The task is to find, among 15 crystals that contain cerium, a crystal with a formation energy of -3.067 eV/atom within 0.100 eV/atom. We use PBE in VASP and treat the candidates one by one. The following table lists the mean atomic mass of each candidate, which is known beforehand.

| candidate | mean atomic mass (u) |
|---|---|
| CeTi2Si2Sb (P4mm) | 68.96 |
| Ba2CeNbO6 (P4/mmm) | 60.37 |
| SrCeCuO4 (I4mm) | 50.75 |
| Ce2AlCo2As (P4mm) | 83.33 |
| CeNi4Ge (Cmmm) | 74.59 |
| Ce2BiO2 (I4/mmm) | 104.24 |
| CeVO4 (I4_1/amd) | 42.51 |
| CeTaPb2O6 (R3) | 83.15 |
| Ce3SnO8 (P4/mmm) | 55.59 |
| CeAl2PbO6 (R32) | 49.73 |
| CeTi2Ge2Sb (P4mm) | 83.81 |
| CeN (rock salt) | 77.06 |
| Ce3TiO8 (P4/mmm) | 49.68 |
| LaCeAl2Si2 (Imm2) | 64.86 |
| CePdBi (half-Heusler) | 151.84 |

Earlier calculations on crystals that contain cerium reveal a trend: the crystals with a higher mean atomic mass mostly show a higher formation energy as well. The search follows this trend.

We take CeTi2Si2Sb first and obtain a formation energy of -0.408 eV/atom.

This result is too high, so we turn to a crystal with a lower mean atomic mass: CeVO4, whose mean atomic mass is 42.51 u. It gives -3.010 eV/atom.

The calculation for CeVO4 gives -3.010 eV/atom, which meets the target. The search takes two runs in all.